We want the biaxial strain in the (001) plane at which W2MoSi5Ge (Cm) has a density of 8.814 g/cm³, give or take 0.020 g/cm³. The runs below use r2SCAN in VASP. The settings available are 0, +1, +2 and +3 %. No other values can be run.

At 0 % the result is 9.122 g/cm³.

At this point the result is too high. The physics helps here: stretching a crystal usually lowers its density. So +2 % is the sensible next step, and it returns 8.826 g/cm³.

That meets the target within the tolerance, and the search ends here.